Which of the films that contain rubidium comes closest to a target ionisation energy?

Among 8 films that contain rubidium, one with an ionisation energy of 5.74 eV, within 0.10 eV, is to be found. Candidates are calculated one by one with PBEsol in VASP. From earlier calculations we already know the band gap of every candidate. These values are collected in the following table.

```
candidate       crystal structure    film  band gap (eV)
Rb3Sb(0001)              P6_3/mmc  16.7 Å          0.233
RbLiF2(001)                  C2/c  11.6 Å          5.248
RbZnBr3(10-10)           P6_3/mmc   6.4 Å          3.359
RbGdSe2(11-20)               R-3m   4.2 Å          1.828
RbK2Cl3(110)               I4/mmm   6.3 Å          4.892
RbSn3(0001)              P6_3/mmc   5.4 Å          0.514
Rb2NiF6(110)                Fm-3m   8.9 Å          1.387
Rb2IBr(110)                P4/mmm  17.7 Å          3.985
```

Earlier calculations on films that contain rubidium show that the ionisation energy mostly increases with the band gap. This rule, which we apply only to films that contain rubidium, guides the choice.

We start with RbLiF2(001). The calculation gives 6.06 eV. This is too high, so we turn to a crystal with a smaller band gap: RbK2Cl3(110), with 4.892 eV. It gives 6.13 eV. Here the guide fails, since RbK2Cl3(110) moved away from the target. The band gap is only part of the story, so we keep searching. We are above the target, so we move to Rb2IBr(110), with a smaller band gap of 3.985 eV. Its result is 5.73 eV. Since this crystal meets the target, the search is finished after three runs.